Calculations with PBEsol in Quantum ESPRESSO 7.5, made one candidate at a time, are used to find which of 14 crystals of three elements reaches a minimum direct gap of 1.083 eV, within 0.100 eV.

Earlier calculations already give the formation energy of each candidate, as the table below shows.

```
candidate         formation energy (eV/atom)
Al4AsP3 (Cm)                          −0.538
Al3InO6 (R32)                         −2.692
ZrGe2O6 (C222)                        −2.160
Ge5SnN8 (I-4)                         −0.059
Mg2SnO4 (spinel)                      −2.319
Ca2SiO4 (P6_3mc)                      −2.935
Sc3BiO6 (R3)                          −2.994
Mg6ZnO7 (I4/mmm)                      −2.584
SrPbO3 (I4/mcm)                       −1.786
ZrHf3O8 (P-4m2)                       −3.600
Zn5TeS4 (I-4m2)                       −0.699
Hf3GeO8 (Pmmm)                        −2.917
B2PN (Pmc2_1)                         −0.462
YScO3 (R32)                           −3.589
```

Previous results for crystals of three elements suggest a useful rule: where the formation energy is higher, the minimum direct gap is mostly smaller. The search makes use of this.

The first candidate is YScO3, with a minimum direct gap of 4.459 eV.

That is too high, so the next candidate should have a higher formation energy: Zn5TeS4, with −0.699 eV/atom. It gives 1.140 eV.

With that result, the search has found its crystal, after two runs.